Biaxial strain in the (100) plane as a control of the density in Ta2O5 (Pmmn)

This section locates, by PBEsol calculations in VASP, the biaxial strain in the (100) plane for which the density of Ta2O5 (Pmmn) equals 7.311 g/cm³ within 0.020 g/cm³. Calculations are available only at -1.5, 0, +1.5 and +3 %.

A first run at -1.5 % returns 7.734 g/cm³. It is known that stretching a crystal usually lowers its density. As the result was too high, the search moved to 0 % and obtained 7.583 g/cm³.

The linear estimate from the last two runs places the target near +2.7 %. We run at +3 %, the closest available setting, and obtain 7.313 g/cm³. The target of 7.311 g/cm³ is thus met within the tolerance, and the search stops here.